Here it is shown how the biaxial strain in the (0001) plane can be found at which the maximum zone-centre phonon frequency without LO shift of GaAlN2 (R-3m) equals 697.9 cm⁻¹ to within 3.0 cm⁻¹. Each run is a calculation with PBEsol in VASP 6.6.1. The choice of settings is limited, since a run can be set up only at -2, -1, 0, +1 and +2 %.

The first run is made at 0 %, and a value of 682.9 cm⁻¹ is obtained. Here the result lies too low. To find out which way to go, a second run is needed, and it is made at -1 %. A value of 697.1 cm⁻¹ is obtained. The target is therefore met within the tolerance, and the search ends here after two runs.